# Search among films with (111) faces for a given ionisation energy

Which of 11 films with (111) faces has an ionisation energy of 3.551 eV, within 0.100 eV? The ionisation energy is calculated with HSE06@PBE in GPAW 26.7.0, one candidate at a time. Before these calculations, the structures had been relaxed with r2SCAN. Each candidate's band gap, as found in earlier calculations, appears in the table below.

```
candidate	crystal structure	film	band gap (eV)
Mg2Si(111)	antifluorite	11.0 Å	1.00
Si(111)	diamond	15.7 Å, H-capped	1.48
K2Te(111)	antifluorite	19.0 Å	2.75
C(111)	diamond	16.5 Å, H-capped	3.25
Cs2SnBr6(111)	Fm-3m	6.2 Å	2.93
Cs2PtI6(111)	Fm-3m	19.5 Å	1.43
Mg2Ge(111)	antifluorite	3.7 Å	1.22
SrF2(111)	fluorite	13.2 Å	8.44
Rb2S(111)	antifluorite	13.6 Å	2.65
Cs2ZrI6(111)	Fm-3m	6.7 Å	3.27
Cs2SeBr6(111)	Fm-3m	6.2 Å	3.00
```

Earlier results for films with (111) faces show that those with a larger band gap mostly have a higher ionisation energy. This guides the choice among the candidates. First comes Cs2SnBr6(111). Its ionisation energy is 7.110 eV. To lower the result, a crystal with a smaller band gap is taken: Mg2Si(111) (1.00 eV). Its result is 3.568 eV. This is the crystal that was looked for, and the search stops here.